We looked for a crystal with a mean nearest-neighbour distance of 3.117 Å, within 0.030 Å, among 10 crystals with the rock-salt structure. Each candidate was calculated in turn with PW91 in Quantum ESPRESSO.

The mean atomic mass of each candidate was already known and is listed in the following table.

```
candidate	mean atomic mass (u)
TiC	30
ScSb	83
ScAs	60
PbS	120
ScBi	127
YSb	105
SnTe	123
YP	60
ScN	29
ScP	38
```

Among crystals with the rock-salt structure, a higher mean atomic mass had mostly gone with a larger mean nearest-neighbour distance in earlier results. The choice of candidates followed this trend.

The first crystal calculated was ScP. Its mean nearest-neighbour distance came out at 2.655 Å. The result fell short of the target, and a candidate with a higher mean atomic mass was chosen, ScSb at 83 u. This gave 2.939 Å. A straight line through the two most recent results met the target at a mean atomic mass of about 111 u. Since YSb came nearest with 105 u, it was taken next and gave 3.099 Å. This result met the target of 3.117 Å within the tolerance, so the crystal sought had been identified after three runs.